### Sb2Te3 (single layer): finding the share of Te replaced by S that gives a chosen mean nearest-neighbour distance

For Sb2Te3 (single layer), the mean nearest-neighbour distance depends on the share of Te replaced by S. Runs with LDA in VASP are used to find where it equals 2.54 Å, within 0.01 Å. Only the settings 0, 33.3, 66.7, 83.3 and 100 % can be computed.

A first calculation at 66.7 % gives 2.66 Å.

The result lies above the target. A single run cannot reveal the trend, so the next run is at 0 %. The value there is 2.89 Å.

The direction was wrong, so the search reverses. The run at 83.3 % gives 2.57 Å.

The target is still ahead. The next setting, 100 %, gives 2.50 Å.

No available setting meets the target of 2.54 Å. The two neighbouring settings 83.3 % and 100 % give results on either side of it. Both miss the tolerance. The nearest result is that of 83.3 %, which gives 2.57 Å. Linear interpolation places the target at about 90 %.